**Finding the biaxial strain in the (001) plane that gives Ti2NbVSi4 (Pmmm) the right density**

The question is which biaxial strain in the (001) plane gives Ti2NbVSi4 (Pmmm) a density of 5.17 g/cm³, within a tolerance of 0.02 g/cm³. Each step is a calculation with PET-MAD-S 1.6, carried out in UPET 0.3.1. Because runs can only be performed at -3, -1.5, 0, +1.5 and +3 %, the question comes down to choosing among these settings.

At 0 %, the opening run comes out at 5.10 g/cm³. It is known that stretching a crystal usually lowers its density. Since the value found so far is too low, the search shifts accordingly to −3 %, where the result is 5.27 g/cm³. A linear estimate from the last two runs points to roughly −1.2 %, so the next run uses the nearest available setting, −1.5 %, and yields 5.18 g/cm³. This is within the tolerance of the target value, so no further runs are needed.